On the biaxial strain in its plane at which NiO (single layer) attains a prescribed mean nearest-neighbour distance

At what biaxial strain in its plane does the mean nearest-neighbour distance of NiO (single layer) come to 2.0018 Å, within a tolerance of 0.0040 Å? This is settled by calculations at the PET-OMat-S level in UPET 0.3.1. Calculations are, however, available only at -2, -1, 0, +1 and +2 %, so the answer must be drawn from these settings alone.

At +1 %, the calculation yields 1.9840 Å.

+2 % is the setting taken next. The reasoning is straightforward: the value is at present too low, and stretching a crystal usually moves its atoms apart. At +2 % the calculation gives 2.0036 Å. With the target met to within the tolerance, nothing further is required.